At which shear strain between [001] and [010] does the minimum direct gap of Al3GaSbAs3 (Cm) reach 1.015 eV, within 0.004 eV? We answer this with calculations using LDA in VASP 6.6.1. The calculations can be done only at 0, +1.5, +3 and +4.5 %.

The first run is at +3 %. It gives 0.984 eV.

Too low so far. A single run cannot show the direction. We therefore try +4.5 %, which gives 0.917 eV.

The last step went the wrong way. So the next run is at 0 %, on the other side. It gives 1.023 eV.

The target lies between the results at 0 % and +3 %. So the next run is at +1.5 %, between the two. It gives 1.014 eV.

This value is close enough to the target. No further runs are needed.

The table below lists all runs described above, in the order in which they were made.

<table>
<tr><th>strain (%)</th><th>minimum direct gap (eV)</th></tr>
<tr><td>3</td><td>0.984</td></tr>
<tr><td>4.5</td><td>0.917</td></tr>
<tr><td>0</td><td>1.023</td></tr>
<tr><td>1.5</td><td>1.014</td></tr>
</table>